A search among crystals that contain aluminium for a given minimum direct gap

This section reports on a search among 14 crystals that contain aluminium for one with a minimum direct gap of 7.711 eV, with a tolerance of 0.300 eV. Each candidate is calculated in turn with r2SCAN in VASP. Structural relaxation had been carried out in advance with PBEsol, and the resulting geometries were used as given. The known values of mean atomic mass for the candidates are collected in the table below.

```
candidate	structure	mean atomic mass (u)
LiAlO2	R-3m	16.48
Sc2AlInN4	Imma	35.97
Sc2Al2InN5	I4/mmm	32.87
K2NaAlF6	Fm-3m	24.22
ScAl2InSb4	Pmm2	87.60
AlIn5N6	P3m1	57.09
Sc3Al2N5	Immm	25.89
Al4Ga3As2P5	R3m	44.42
TaAlO4	C2/m	45.32
LiAl4Cu3O8	C2	27.09
Al3GaSb4	P-43m	79.71
Al5SbAs2P2	Imm2	46.85
YAl3O6	R3	26.58
Y2AlGaO6	R3	37.05
```

For crystals that contain aluminium, a higher mean atomic mass has mostly been accompanied by a smaller minimum direct gap in earlier results. This relation is used to direct the search.

The search started from LiAl4Cu3O8, for which the calculated minimum direct gap is 1.739 eV.

The result lies below the target. Accordingly, LiAlO2 was selected, whose mean atomic mass of 16.48 u is lower. Its calculation yielded 7.593 eV.

As this agrees with the target of 7.711 eV, the crystal in question is the one sought, found after two runs.